Searching crystals of space group P4/mmm that contain ruthenium for a given basal-plane phonon-limited resistivity at 300 K

The question here is which of 11 crystals of space group P4/mmm that contain ruthenium has a basal-plane phonon-limited resistivity at 300 K of 54 μΩ cm, within 1 μΩ cm. We calculate the basal-plane phonon-limited resistivity at 300 K one candidate at a time with PBEsol in the unnamed plane-wave code.

Each candidate's Fermi velocity is already known from earlier calculations, and the table collects them:

```
candidate  mean Fermi velocity (×10⁵ m/s)
Co2RuMo                             3.294
NbPtRu2                             4.581
Ti2AlRu                             2.236
Pt3Ru                               3.658
Cu2RuMo                             3.550
IrRu                                6.979
AlGaRu2                             4.546
TiRu2Ge                             3.344
Al2CuRu                             6.527
Al2PtRu                             7.754
TiGaRu2                             3.953
```

Earlier results for crystals of space group P4/mmm that contain ruthenium show that those with a higher Fermi velocity mostly have a lower basal-plane phonon-limited resistivity at 300 K, and we use this to guide the choice.

Our first choice is NbPtRu2, and we get 11 μΩ cm. As the result falls short of the target, Ti2AlRu, with a lower Fermi velocity of 2.236 ×10⁵ m/s, is calculated next and gives 54 μΩ cm. So this crystal is the one we wanted, and we are done.